Which of 10 films that contain strontium has a surface energy of 0.492 J/m², within 0.040 J/m²? We answer this by calculating the surface energy with PBEsol in VASP, one candidate after the other. Earlier calculations give the mean nearest-neighbour distance of each candidate, listed in the table below.

```
candidate	crystal structure	film	mean nearest-neighbour distance (Å)
SrBi2O6(11-20)	P-31m	5.6 Å	2.0846
SrB6(110)	Pm-3m	11.8 Å	1.8733
SrF2(010)	Pnma	5.7 Å	2.3553
Sr2TiO4(001)	I4/mmm	18.8 Å	2.1143
SrPb(010)	Cmcm	6.1 Å	3.2909
SrCeO3(11-20)	P3m1	5.7 Å	2.2057
SrLaGaO4(100)	I4mm	3.8 Å	2.1030
SrMgCuSb2(11-20)	P3m1	6.7 Å	2.7346
SrCaMg4(10-10)	P6_3mc	16.5 Å	3.2666
SrHfO3(100)	Pnma	11.5 Å	2.1003
```

Among films that contain strontium, a larger mean nearest-neighbour distance has mostly gone with a lower surface energy in earlier results, and the search uses this to choose the next candidate. The first candidate is SrLaGaO4(100), and its surface energy comes out as 0.929 J/m². That is too high, so the next candidate has a larger mean nearest-neighbour distance: SrF2(010), with 2.3553 Å. It gives 0.647 J/m². The target lies below this result, so the search continues with SrMgCuSb2(11-20), which has a larger mean nearest-neighbour distance of 2.7346 Å. It yields 0.503 J/m². Its result is within the tolerance, so the search stops here with this crystal as the answer.